For Mg2AlAgSe4 (I-42m), I searched for the biaxial strain in the (001) plane that gives a minimum direct gap of 2.396 eV, within 0.005 eV. The runs used r2SCAN in the unnamed code. At the moment the only settings I can compute are 0, +0.8, +1.6 and +2.4 %.

Starting at 0 %, I got 2.462 eV. My first run sat at the very end of the available settings. Its value came out too high. So the search can only move in one direction. I ran +1.6 % next. The result is 2.399 eV. That result meets the target within the tolerance. No further runs are needed.